## Dependence of the density of MoTeSe (P-3m1) on biaxial strain in the (0001) plane

For MoTeSe (P-3m1), the biaxial strain in the (0001) plane yielding a density of 7.158 g/cm³ to within 0.008 g/cm³ is sought. rev-vdW-DF2 calculations with VASP 6.6.1 are used for this purpose. Runs could be performed at 0, +0.5, +1 and +1.5 % only.

The first run, at 0 %, gives 7.323 g/cm³. +0.5 % was tried next, because the value so far was too high and stretching a crystal usually lowers its density. It gave 7.268 g/cm³.

The target is estimated at roughly +1.50 % by a straight line through the last two points. The calculation is performed at the nearest available setting, +1.5 %, giving 7.160 g/cm³. The result falls within the tolerance, and the search was terminated at this point.